The target here is a volume per atom of 26.6 Å³ for Zn2TeSe (I-42d), accepted within 0.2 Å³. Runs at different values of the share of Zn replaced by Mg are calculated with r2SCAN in the unnamed code until one meets it. Runs are available only at the following settings: 0, 25, 50, 75 and 100 %.

A first run is made at 100 %. It gives 29.8 Å³.

With the first run at the edge of the available settings already too high, the search can only continue in one direction. It proceeds to 75 %, where the result is 28.7 Å³.

A straight line through the last two runs reaches the target at about 27 %. The nearest available setting is 25 %, which gives 26.6 Å³.

This value matches 26.6 Å³ within the tolerance, which ends the search.